The task is to pick, from 14 crystals that contain niobium, the one whose maximum zone-centre phonon frequency without LO shift is 903.6 cm⁻¹ within 30.0 cm⁻¹. We work through the candidates one by one, using r2SCAN in the unnamed code. We already have the mean atomic mass for all the candidates, as listed here.

```json
[
  {"candidate": "Nb3Al2W3 (R32)", "mean atomic mass (u)": 110.5},
  {"candidate": "Nb2PC (P6_3/mmc)", "mean atomic mass (u)": 57.2},
  {"candidate": "Hf2NbC2N (P3m1)", "mean atomic mass (u)": 81.3},
  {"candidate": "NbGeO4 (Cmmm)", "mean atomic mass (u)": 38.3},
  {"candidate": "TaNb2 (I4/mmm)", "mean atomic mass (u)": 122.3},
  {"candidate": "NbSe (NiAs type)", "mean atomic mass (u)": 85.9},
  {"candidate": "CsNbO3 (P4mm)", "mean atomic mass (u)": 54.8},
  {"candidate": "LiNbO3 (R3c)", "mean atomic mass (u)": 29.6},
  {"candidate": "NbVCS (R3m)", "mean atomic mass (u)": 47.0},
  {"candidate": "Ti3NbN4 (Cmmm)", "mean atomic mass (u)": 36.6},
  {"candidate": "HfNbMoC (P-6m2)", "mean atomic mass (u)": 94.8},
  {"candidate": "NbVCN (P3m1)", "mean atomic mass (u)": 42.5},
  {"candidate": "TiNbCN (P4/mmm)", "mean atomic mass (u)": 41.7},
  {"candidate": "NbAsO4 (P-1)", "mean atomic mass (u)": 38.6}
]
```

For crystals that contain niobium, earlier results suggest that a higher mean atomic mass usually goes with a lower maximum zone-centre phonon frequency without LO shift. This helps us decide which candidate to try. To begin, we take Hf2NbC2N, which gives 634.9 cm⁻¹. The result is below the target. Following the rule of thumb, we move to a lower mean atomic mass and choose NbVCS (47.0 u), which gives 651.5 cm⁻¹. To bring the value up toward the target, we try LiNbO3, with a lower mean atomic mass of 29.6 u. The result is 889.0 cm⁻¹. This lies within the tolerance, so the search ends with this crystal.